# Search of crystals that contain strontium by elastic constant C12

Among 12 crystals that contain strontium, which one has an elastic constant C12 of 31.88 GPa, within 6.00 GPa? Calculations with rigid-ion Morse in LAMMPS 22 Jul 2025 check one candidate at a time.

Earlier calculations provide the mean nearest-neighbour distance. The table shows it for each candidate.

```
candidate           mean nearest-neighbour distance (Å)
SrCaZr2O6 (P4/mmm)                               2.2388
SrO (rock salt)                                  2.5726
SrTiAl2O6 (P4/mmm)                               2.0028
SrMgO2 (R-3m)                                    2.2924
Sr2ZrTiO6 (P4/mmm)                               2.1473
SrSc2TiO6 (R3)                                   2.0385
BaSr2Sn3O9 (P-3m1)                               2.2079
SrAl2SnO6 (P4/mmm)                               2.0053
SrZrAl2O6 (P4/mmm)                               1.9900
SrTiFe2O6 (R3)                                   1.9715
SrCaTi2O6 (Fm-3m)                                2.1043
Sr2CaO3 (P-3m1)                                  2.4906
```

The rule for crystals that contain strontium is simple. A larger mean nearest-neighbour distance mostly comes with a lower elastic constant C12. So mean nearest-neighbour distance guides the search. Start with SrSc2TiO6. The result is 121.19 GPa. Too high. Next is SrMgO2, whose mean nearest-neighbour distance is larger (2.2924 Å). The result is 89.76 GPa. This is too high, so we need a larger mean nearest-neighbour distance. Sr2CaO3 has 2.4906 Å. Its result is 50.34 GPa. The result is above the target. We pick a crystal with a larger mean nearest-neighbour distance. This is SrO, at 2.5726 Å. It gives 28.42 GPa. This crystal fits. The search stops here.